**Finding the biaxial strain in the (0001) plane that gives ZrMoN2 (P-6m2) the desired Fermi velocity**

This section follows a search for the biaxial strain in the (0001) plane that brings the Fermi velocity of ZrMoN2 (P-6m2) to 2.65 ×10⁵ m/s, with a tolerance of 0.01 ×10⁵ m/s, based on PBEsol runs in VASP. Runs are available at -1, -0.5, 0, +0.5 and +1 % and at no other settings, which means the setting in question can only be one of these.

Starting at 0 %, the calculation gives 2.71 ×10⁵ m/s. Since the value is too high and one run cannot indicate the direction, a second calculation is carried out at +0.5 %, with a result of 2.75 ×10⁵ m/s.

The previous step moved away from the target, so the calculation is repeated at -0.5 %, on the other side, giving 2.68 ×10⁵ m/s. A straight line through the last two runs reaches the target at about -0.93 %, so the nearest available setting, -1 %, is taken next and gives 2.65 ×10⁵ m/s. This lies within the tolerance, so the search ends here after four runs.